At what biaxial strain in the (010) plane does ScTaO4 (Pc) have a mean nearest-neighbour distance of 2.0101 Å, within 0.0007 Å? This is determined by calculation, using SevenNet-0 in SevenNet. Only the settings -2, -1, 0, +1 and +2 % are available for calculation.

A first calculation at 0 % yields 2.0039 Å. The result falls short of the target, but one run cannot show the trend. A second run at -2 % gives 2.0102 Å.

This is within tolerance of the target, so the search ends after two runs. For exactly 2.0101 Å, interpolation between the runs gives a setting of about -1.97 %.